For WSnO5 (I4mm), the pressure giving a density of 4.991 g/cm³ (within 0.030 g/cm³) is determined by PET-OMat-S calculations in UPET. Calculations are available only at 0, 3, 6 and 12 GPa.

A first run at 0 GPa gives 4.711 g/cm³. The value so far is too low. Since pressure raises the density, the next setting is 3 GPa, which gives 4.856 g/cm³. Fitting a straight line to the last two runs puts the target near 5.8 GPa. At 6 GPa, the nearest available setting, the result is 5.005 g/cm³. The result is within tolerance, which ends the search after three runs.